For FeNi (P4/mmm), the biaxial strain in the (001) plane was sought at which the Fermi velocity equalled 4.70 ×10⁵ m/s to within 0.02 ×10⁵ m/s. The runs used r2SCAN in VASP. The set of settings at which runs could be made was restricted to -0.5, 0, +0.5 and +1 %.

Starting at 0 %, the calculated value was 4.93 ×10⁵ m/s.
The value was above the target. Since one run gave no direction, a second run followed at +0.5 %, giving 4.82 ×10⁵ m/s.
A linear estimate from the last two runs put the target at about +1.05 %, so the next run was made at the nearest available setting, +1 %. It gave 4.71 ×10⁵ m/s.
This met the tolerance, and no further runs were needed. In total, three runs were made.